## Tuning the density of CdGeO3 (R-3c) by biaxial strain in the (0001) plane

The question addressed here is what biaxial strain in the (0001) plane gives CdGeO3 (R-3c) a density of 7.61 g/cm³, allowing a deviation of 0.02 g/cm³. It is answered by calculations with r2SCAN in VASP. Results can be obtained at -2, -1, 0, +1 and +2 %, but not at intermediate or further settings.

The search begins at 0 %, where the result is 7.43 g/cm³. The result up to this point is too low. Given that stretching a crystal usually lowers its density, the setting -2 % is taken next, and it gives 7.62 g/cm³. The result is within the tolerance, so no further runs are needed. The search required two runs in total.